# Screening of crystals that contain gadolinium by Debye temperature

A search was made among 12 crystals that contain gadolinium for a Debye temperature of 347.8 K, within 10.0 K, with each candidate calculated in turn using MACE-MPA-0 in MACE.

For all candidates, the mean atomic mass was available beforehand. The values are listed below.

| candidate | mean atomic mass (u) |
|---|---|
| Gd3GaO6 (R3) | 64 |
| LaGdV2O8 (I-4m2) | 44 |
| GdLuO3 (P-3m1) | 76 |
| GdCdHg (P6_3/mmc) | 157 |
| GdY2N3 (P-3m1) | 63 |
| GdAlHg (P6_3/mmc) | 128 |
| GdAl3Ni (I4mm) | 59 |
| GdAl2GaO6 (Cm) | 38 |
| GdRu3Si2 (P6/mmm) | 86 |
| GdAgS2 (R3m) | 82 |
| LaGdTeO2 (P3m1) | 91 |
| GdGaO3 (R3c) | 55 |

Among crystals that contain gadolinium, a higher mean atomic mass had been found mostly to go with a lower Debye temperature in earlier results. The search made use of this trend. The search began with GdY2N3, which gave a Debye temperature of 544.0 K. The value lay above the target, so the search moved to a higher mean atomic mass. For GdAlHg, with 128 u, the calculation gave 249.2 K. The value lay below the target, so the search moved to a lower mean atomic mass. For LaGdTeO2, with 91 u, the calculation gave 293.1 K. To raise the result, a candidate with a lower mean atomic mass was selected, namely GdLuO3 (76 u). It gave 293.6 K. As the value fell short of the target, the next candidate was Gd3GaO6, whose mean atomic mass was lower at 64 u. The result was 345.4 K. With this result the search was complete, as the crystal met the target.